Which of these 9 sheets that contain bromine has an electron affinity of 4.468 eV, within 0.020 eV? We calculate the electron affinity one candidate at a time with PBE in CP2K 2026.2. We already have the mean nearest-neighbour distance for all candidates from earlier work, as follows.

| candidate | mean nearest-neighbour distance (Å) |
|---|---|
| SrCaCd2Br8 | 2.86 |
| VIBrO | 2.16 |
| Ge2BrN | 2.16 |
| CaCdBr4 | 2.85 |
| Cd2Br3Cl | 2.77 |
| TaIBrO | 2.34 |
| Sr3CaCd4Br16 | 2.87 |
| Cd2I2BrCl | 2.84 |
| NbIBrO | 2.29 |

For sheets that contain bromine, past results suggest that a smaller electron affinity usually comes with a larger mean nearest-neighbour distance. We pick candidates with that in mind.

First up is Cd2I2BrCl, with an electron affinity of 4.049 eV. To bring the value up to the target, we chose a crystal with a smaller mean nearest-neighbour distance, namely TaIBrO at 2.34 Å. The result is 4.061 eV. The value is too low, so we went for VIBrO, which has a smaller mean nearest-neighbour distance of 2.16 Å. It gives 5.092 eV. A linear estimate from the last two results points to a mean nearest-neighbour distance near 2.27 Å. The nearest remaining candidate is NbIBrO (2.29 Å), which gives 4.455 eV. So this is the crystal we were looking for, and the search ends after four runs.